Which shear strain between [100] and [001] brings the minimum direct gap of BaSrZr2O6 (P4/mmm) to 3.093 eV, within 0.010 eV? Calculations with optB88-vdW, carried out in CP2K, settle this. A separate relaxation with r2SCAN supplied the crystal structures. Calculations can be run only at the settings 0, +1.8, +3.6 and +5.4 %.

The search starts at 0 %, where the value is 3.312 eV. The opening run sat at one end of the range of settings. Its value is too high. This leaves only the settings on one side. The search continues with +3.6 %, which yields 3.175 eV. A linear estimate from the last two runs puts the target near +5.8 %. We run at +5.4 %, the closest available setting, and obtain 3.097 eV. This meets the target of 3.093 eV within the tolerance. The search stops after three runs.